### Exercise: the pressure that gives AlGa6SbAs6 (Cm) a chosen lattice parameter b

The lattice parameter b of AlGa6SbAs6 (Cm) is to reach 4.0942 Å, within 0.0040 Å, by a suitable choice of pressure. Calculations with GFN1-xTB in tblite find it. Runs are possible only at 0, 1, 2 and 4 GPa.

At 2 GPa, the first run gives 4.0500 Å.

So far the result is too low, and pressure usually shortens the lattice parameters. This points to 0 GPa, which gives 4.0943 Å. This matches 4.0942 Å within the tolerance, which ends the search.